### Finding among crystals of space group P-6m2 a crystal with a given volume per atom

To find which of 13 crystals of space group P-6m2 reaches a volume per atom of 26.29 Å³ within 0.80 Å³, the candidates are calculated in turn with PET-OMat-S in UPET.

The mean atomic mass of each candidate is already known and is listed below.

\begin{tabular}{lr}
\hline
candidate & mean atomic mass (u) \\
\hline
Mn2In2N3Cl3 & 48.79 \\
Cu2PdSn & 88.06 \\
FeCo & 57.39 \\
KGeAsCl2 & 51.51 \\
TiAgPt2 & 136.47 \\
HfAg2PbO4 & 83.18 \\
AlCd3 & 91.05 \\
Ti4AlCdC2 & 44.36 \\
In2AgSn2Sb & 116.11 \\
MgPb3 & 161.48 \\
In2Bi3Sb & 163.06 \\
FeNi2 & 57.74 \\
Ru2SiSn & 87.23 \\
\hline
\end{tabular}

In earlier results for crystals of space group P-6m2, the volume per atom mostly rises with the mean atomic mass, so that a higher mean atomic mass goes with a larger volume per atom. The candidates are chosen accordingly. The first calculation is for HfAg2PbO4. Its volume per atom comes out as 17.12 Å³. Because the value is too low, the search turns to In2AgSn2Sb, which has a higher mean atomic mass (116.11 u). The calculation gives 26.33 Å³. That meets the target of 26.29 Å³ within the tolerance, and the search stops after two runs.